I want the biaxial strain in the (001) plane at which SiGe5N8 (Pm) has a density of 4.792 g/cm³, to within 0.020 g/cm³. To find it, I run r2SCAN calculations in VASP 6.6.1. Runs are only possible at -3, -1.5, 0, +1.5 and +3 %.

I start at 0 %, which gives 4.968 g/cm³. The result is too high. I know that stretching a crystal usually lowers its density, so the next setting is +3 %. It gives 4.795 g/cm³. This is within the tolerance, so the search ends here after two runs.